## Screening crystals that contain germanium for a set minimum direct gap

This search runs through 13 crystals that contain germanium, one HSE06 calculation in VASP 6.6.1 at a time, until a minimum direct gap of 1.17 eV, within 0.09 eV, turns up. We take the structures as relaxed with r2SCAN+rVV10 and do not relax them again.

The following table gives the known mean atomic mass of each candidate.

| candidate | structure | mean atomic mass (u) |
|---|---|---|
| GeSnO4 | P-3m1 | 42.6 |
| GeSb4Te7 | P-3m1 | 121.1 |
| In2Ge2O5 | P-3m1 | 50.5 |
| InGe2SbS5 | P3m1 | 60.2 |
| Ge4Te3Se | Pmc2_1 | 94.0 |
| ScGeBi3S7 | P3m1 | 80.7 |
| TiGeO3 | R-3 | 33.7 |
| InGeBi3Se7 | P3m1 | 113.9 |
| GeSe | P3m1 | 75.8 |
| Ge4TeSe3 | P2_1/m | 81.9 |
| GeBi2Te4 | R-3m | 143.0 |
| GeS | P3m1 | 52.3 |
| InGe2SbSe5 | P3m1 | 86.3 |

In earlier results for crystals that contain germanium, candidates whose mean atomic mass is higher mostly have a minimum direct gap that is smaller. This guides which one the search tries.

First up is GeSe, yielding 1.43 eV. Too high. We turn to Ge4TeSe3, whose mean atomic mass is higher at 81.9 u, and obtain 1.17 eV. The result meets the target of 1.17 eV, so this crystal is the answer.